This search goes through 14 crystals of space group R-3m until one reaches a basal-plane phonon-limited resistivity at 300 K of 20.5 μΩ cm within 2.0 μΩ cm. Calculations use r2SCAN in the unnamed plane-wave code, one candidate at a time. Previous calculations provide the Drude plasma energy of every candidate, as listed below.

```
candidate  Drude plasma energy (eV)
ScHfN2                        6.772
Hf2Al3Rh                      4.064
Hf2Al3Ir                      4.109
LaHfN2                        5.274
YHfN2                         6.399
V3Mo2                         5.509
Li3Ga2                        5.705
Zr2C                          3.923
YZrN2                         6.152
Zr3C2                         3.172
Ta2Al3Co                      3.386
Sc2TeSe                       2.987
CuPt                          7.218
Ti3N2                         2.751
```

In earlier results for crystals of space group R-3m, the basal-plane phonon-limited resistivity at 300 K is mostly lower where the Drude plasma energy is higher. The search relies on this within these crystals.

For YHfN2, the first candidate, the calculated basal-plane phonon-limited resistivity at 300 K is 12.8 μΩ cm. The value falls short. Li3Ga2, with a lower Drude plasma energy of 5.705 eV, is tried next and gives 11.2 μΩ cm. This runs against the rule of thumb. The result for Li3Ga2 lies further from the target, so the Drude plasma energy does not tell the whole story. Since the value is too low, we choose LaHfN2, whose Drude plasma energy is lower at 5.274 eV. The result is 18.6 μΩ cm. This crystal matches the target of 20.5 μΩ cm, and the search ends after three runs.